The search covers 12 films that contain titanium, with a target density of states near the Fermi level of 1.42 states/eV per atom and a tolerance of 0.04 states/eV per atom. Calculations are made with PBEsol in Quantum ESPRESSO, one candidate at a time. For each candidate, the mean nearest-neighbour distance from previous calculations is shown in the table below.

| candidate | crystal structure | film | mean nearest-neighbour distance (Å) |
|---|---|---|---|
| TiIrO4(010) | P2_1/c | 9.7 Å | 1.8993 |
| Hf2Ti2C3N(11-20) | R-3m | 4.7 Å | 2.1375 |
| Ti3Nb2N5(001) | Immm | 15.2 Å | 2.0828 |
| TiP(11-20) | P6_3/mmc | 3.5 Å | 2.3737 |
| Ti2N(110) | I4_1/amd | 7.3 Å | 1.9860 |
| TiTaCo2Si2(100) | Pmn2_1 | 7.3 Å | 2.3277 |
| HfTi5N6(100) | C2/m | 4.5 Å | 2.0502 |
| HfTi3N2(010) | Amm2 | 10.4 Å | 2.0637 |
| ZrTi2WC4(11-20) | R-3m | 4.7 Å | 2.1064 |
| Ti2Ga(10-10) | P6_3/mmc | 15.5 Å | 2.5926 |
| TiTa(010) | Cmmm | 6.9 Å | 2.7174 |
| ZrTi2CN2(11-20) | P3m1 | 4.6 Å | 2.0696 |

In choosing among the candidates, use is made of the observation that, for films that contain titanium, a larger mean nearest-neighbour distance mostly goes with a higher density of states near the Fermi level.

The first candidate is ZrTi2CN2(11-20), with a density of states near the Fermi level of 0.36 states/eV per atom. Too low. A larger mean nearest-neighbour distance is chosen next, that of TiTa(010) (2.7174 Å), which yields 1.69 states/eV per atom. A straight line through the last two results puts the target at a mean nearest-neighbour distance of about 2.5859 Å. Ti2Ga(10-10) comes nearest among those left (2.5926 Å) and gives 1.41 states/eV per atom. This matches 1.42 states/eV per atom within the tolerance, so the search is concluded with this crystal.